The task is to find the biaxial strain in the (0001) plane at which W4SeS7 (R3m) has a density of 8.12 g/cm³, within 0.01 g/cm³. The runs use SevenNet-l3i5+D3(BJ) in SevenNet. Only the following settings are available: -1, -0.5, 0, +0.5 and +1 %.

At 0 %, the first run gives 8.18 g/cm³.

Because stretching a crystal usually lowers its density and the current value is too high, the next setting to try is +0.5 %. This yields 8.12 g/cm³. The tolerance is met. The search stops here.